Our goal here is a lattice parameter c of 10.2463 Å for ZrHfSe4 (I-4m2), within 0.0400 Å. We vary the pressure and calculate each setting with PBEsol in GPAW. We can only run calculations at 0, 1.5, 3 and 4.5 GPa, so those are the settings we have to work with.

Running first at 3 GPa, we get 10.3571 Å.

Right now we are too high. Here the physics helps: pressure usually shortens the lattice parameters. That points us to 4.5 GPa, which gives 10.1790 Å. Here the search runs out of settings. 10.2463 Å sits between what 3 GPa and 4.5 GPa give, and those two are neighbours, but each falls outside the tolerance. The best we have is 4.5 GPa at 10.1790 Å. A straight line between their results crosses 10.2463 Å near 3.9 GPa.